### Finding the biaxial strain in the (001) plane that gives SiGeC14 (Imm2) a chosen mean nearest-neighbour distance

For SiGeC14 (Imm2), we need the biaxial strain in the (001) plane at which its mean nearest-neighbour distance comes to 1.5992 Å within 0.0010 Å. We find it with PBE runs in Quantum ESPRESSO. Any run has to use one of -1.5, 0, +1.5 and +3 %.

The first run, at +1.5 %, gives 1.6086 Å. It is known that stretching a crystal usually moves its atoms apart. As the current value is too high, the search moves to 0 % and obtains 1.5995 Å. Since this falls within the tolerance, no further run is needed.